# Which biaxial strain in the (111) plane yields the wanted density for LuNiSb (half-Heusler)

Runs with PBEsol in CP2K 2026.2 search for the biaxial strain in the (111) plane that brings the density of LuNiSb (half-Heusler) to 9.37 g/cm³, within 0.02 g/cm³. The available settings are 0, +1.2, +2.4 and +3.6 %, and nothing in between can be run.

The first run, at 0 %, gives 9.82 g/cm³.

Because stretching a crystal usually lowers its density, a value that is too high calls for a move toward +2.4 %. There the result is 9.52 g/cm³.

By a linear estimate, the target lies near +3.6 %. The next run uses the nearest setting, +3.6 %, and returns 9.37 g/cm³.

Here the search ends, since the result is within the tolerance.

All runs described above are listed below in the order they were made.

```json
[
  {"strain (%)": 0, "density (g/cm³)": 9.82},
  {"strain (%)": 2.4, "density (g/cm³)": 9.52},
  {"strain (%)": 3.6, "density (g/cm³)": 9.37}
]
```